Which biaxial strain in the (0001) plane brings AlGaO3 (R3c) to the set density

The question is at which biaxial strain in the (0001) plane the density of AlGaO3 (R3c) comes to 5.12 g/cm³, within 0.01 g/cm³. It is settled by PBE calculations run in VASP 6.6.1. Possible settings: -3, -2, -1 and 0 % only.

The first run, at -3 %, gives 5.34 g/cm³. Next run: -2 %, chosen because the value is too high and stretching a crystal usually lowers its density. It gives 5.27 g/cm³. By a straight line through the last two points, the target lies at about +0.1 %. The run at 0 %, the closest setting available, gives 5.12 g/cm³. Close enough to 5.12 g/cm³, and the search stops here.